# The pressure that gives Al2CoNi (P4/mmm) a chosen mean nearest-neighbour distance

This entry records a search for the pressure at which Al2CoNi (P4/mmm) attains a mean nearest-neighbour distance of 2.444 Å to within 0.001 Å, using PBEsol in VASP. Calculations for this entry are available only at 0, 1.5, 3, 4.5 and 6 GPa.

A first calculation at 0 GPa returns 2.457 Å. The value so far is too high, and since pressure usually brings the atoms closer together, the next setting to try is 3 GPa, which gives 2.444 Å. With this the result falls inside the tolerance, so no further runs are needed.